## The mean nearest-neighbour distance of TaN (WC type) as a function of biaxial strain in the (0001) plane: locating a target value

At what biaxial strain in the (0001) plane does the mean nearest-neighbour distance of TaN (WC type) reach 2.2494 Å, to within 0.0020 Å? We answer this with PBE calculations in SIESTA. Since calculations could be done at -2.4, -1.2, 0, +1.2 and +2.4 % only, the question must be answered among these values.

We begin at 0 % and obtain 2.2385 Å.

+1.2 % is the next choice: the value is too low, and stretching a crystal usually moves its atoms apart. It yields 2.2502 Å.

We stop here, since 2.2502 Å at +1.2 % lies within the tolerance. This took two runs.